We want to know at which biaxial strain in the (001) plane the density of Hf2Ti2NbC5 (Imm2) comes to 8.611 g/cm³, allowing 0.020 g/cm³ either way. r2SCAN calculations in VASP will tell us. The settings you can choose from are -1, 0, +1 and +2 %, and nothing in between can be run.

The first run, at 0 %, gives 8.890 g/cm³.

The current value is too high. We know that stretching a crystal usually lowers its density. That points to +2 % as the next setting, and it gives 8.624 g/cm³. That is close enough: +2 % gives 8.624 g/cm³, within the tolerance. The search is finished after two runs.